Crystals of space group Cm with a prescribed band gap

Among 11 crystals of space group Cm, the one sought has a band gap of 2.1 eV, allowing 0.1 eV. Its band gap is obtained candidate by candidate with PBE+D3(BJ) in VASP. Structural relaxation preceded these calculations and was done with PBE.

Below, the candidates appear with their mean atomic mass, which is known in advance.

```
candidate      mean atomic mass (u)
Ga2In3As2P3                   72.67
Na4GeCS6                      30.75
Ag4GeCS6                      59.04
GaAlN2                        31.18
BaSrAl7Ga                     48.35
Li4GeCS6                      25.40
SiGeN2O                       28.95
Li3PSe3S                      40.10
InAgSn                       113.80
Si2Ge3Sn5                     86.76
AlGa2InSb2As2                 84.33
```

In earlier results for crystals of space group Cm, crystals whose mean atomic mass is higher mostly had a smaller band gap. The search follows this rule within the family. The search opens with Ga2In3As2P3, whose band gap comes out as 0.2 eV. With the result too low, SiGeN2O is chosen for its lower mean atomic mass of 28.95 u. It returns 3.3 eV. A straight line through the last two results puts the target at a mean atomic mass of about 45.87 u. Of the remaining candidates, BaSrAl7Ga comes nearest (48.35 u) and gives 0.0 eV. From a linear estimate the target lies near a mean atomic mass of 36.00 u. Among the candidates left, Li3PSe3S at 40.10 u is closest. It returns 2.0 eV. The search ends here, since this crystal meets the target of 2.1 eV.